Among 12 crystals that contain titanium, I searched for a mean nearest-neighbour distance of 3.0635 Å within 0.0300 Å, running SevenNet-l3i5 in SevenNet 0.13.0 for one candidate at a time. For guidance, the known mean atomic mass of every candidate is listed below.

| candidate | structure | mean atomic mass (u) |
|---|---|---|
| LaTi2BiO6 | P4/mmm | 54 |
| TiNbMo2 | P2/m | 83 |
| TiMnGa2 | Cmmm | 61 |
| SrTiO3 | P4mm | 37 |
| TiPbSO2 | Amm2 | 64 |
| Zr4TiO10 | Immm | 38 |
| TiNbN2 | P-6m2 | 42 |
| HfTiCN | P3m1 | 63 |
| Mg2TiO4 | I-42d | 23 |
| Zr2TiN3 | P-3m1 | 45 |
| BaTiSb2 | I4/mmm | 107 |
| HfTiV2Si8 | Amm2 | 46 |

Among crystals that contain titanium, a higher mean atomic mass has mostly gone with a larger mean nearest-neighbour distance in earlier results, so the search uses that.

1. The first run, for LaTi2BiO6, gives 2.1291 Å.
2. Since the value is too low, a higher mean atomic mass is needed. BaTiSb2, with 107 u, gives 3.0797 Å.

That is close enough to 3.0635 Å to be within the tolerance, so this crystal is the one sought.